# Crystals that contain selenium screened for effective hole mass

Among 16 crystals that contain selenium, one with an effective hole mass of 0.946 mₑ (tolerance 0.090 mₑ) is sought. Each candidate is calculated in turn at the PBE+D3(BJ) level in CP2K. Structures were taken from a prior relaxation with PBEsol. Values of band gap for each candidate, from earlier calculations, are listed below.

| candidate | band gap (eV) |
|---|---|
| Zn2CdTeSe2 (P3m1) | 0.588 |
| RbNaLi2Se4 (P-3m1) | 0.553 |
| RbLiSe2 (P6_3/mmc) | 0.907 |
| GaBSeO2 (Ima2) | 0.884 |
| NaLiSe2 (P6_3/mmc) | 0.326 |
| Mg2Cd2HgSe5 (R3m) | 0.476 |
| Al2Ga2Bi2Se9 (Pbam) | 0.489 |
| Li2SeO4 (Cmcm) | 3.542 |
| ZnCd7Se8 (P3m1) | 0.651 |
| MgZn2TeSe2 (P3m1) | 0.845 |
| Zn3TeSeS (P3m1) | 0.479 |
| Zn6Te2Se3S (P1) | 0.487 |
| Zn2HgSe3 (Imm2) | 0.377 |
| Zn2Cd4Se3S3 (Pc) | 0.898 |
| Zn2TeSe (P2) | 0.484 |
| Zn2Cd2TeSe2S (P31m) | 0.881 |

The selection uses a trend from earlier results for crystals that contain selenium: where the band gap is larger, the effective hole mass is mostly larger.

The first candidate is Li2SeO4. Its effective hole mass comes out as 2.356 mₑ.

Too high. Moving to a smaller band gap, the next run is RbLiSe2 (band gap 0.907 eV), with a result of 0.901 mₑ.

The result matches the target, which identifies this crystal as the one sought and ends the search.